For TaN (NiAs type), the biaxial strain in the (11-20) plane that brings the Fermi velocity to 4.53 ×10⁵ m/s within 0.02 ×10⁵ m/s was sought through calculations with LDA in FLEUR. The structures used had been relaxed beforehand with r2SCAN. Calculations can be performed only at the following settings: -1.5, -1, -0.5 and 0 %.

The calculation at 0 %, the first of the series, gave 4.08 ×10⁵ m/s.

Since the first run, at the outermost setting, gave too low a value, only one direction was left open. Accordingly, -1 % was examined next, and 4.35 ×10⁵ m/s was obtained.

By a linear estimate, the target is reached at about -1.67 %. The run at the nearest setting, -1.5 %, yielded 4.52 ×10⁵ m/s.

As this falls within the tolerance, no further settings were examined.

The calculations described above are collected in the table that follows, in the order in which they were made.

| strain (%) | mean Fermi velocity (×10⁵ m/s) |
|---|---|
| 0 | 4.08 |
| -1 | 4.35 |
| -1.5 | 4.52 |